Aim: among 13 crystals of space group C2/m, find one with a minimum direct gap of 4.23 eV, within 0.10 eV. Candidates are calculated one by one with rev-vdW-DF2 in CP2K. Relaxation of the structures was done earlier with PBE, not with the method used here. Known mean atomic mass of the candidates:

```
candidate     mean atomic mass (u)
KPS3                          33.3
SiGe3O8                       31.2
Na3HF2                        18.0
Sc2GaInCd2O8                  44.8
Ge3SnO8                       38.7
YGa5N6                        43.5
TiGe3O8                       32.8
LiPS3                         26.8
In2Si2O7                      36.2
Y2Si2O7                       31.5
AgPS3                         47.0
YAl5N6                        25.7
Sc2Si2O7                      23.5
```

Among crystals of space group C2/m, those whose mean atomic mass is higher have mostly shown a smaller minimum direct gap in earlier results. The search uses this as a guide.

YAl5N6 comes first. Its minimum direct gap is 1.87 eV. The result is too low. Next comes Na3HF2, whose mean atomic mass is lower (18.0 u). It gives 4.24 eV. With this result the search has found its crystal, after two runs.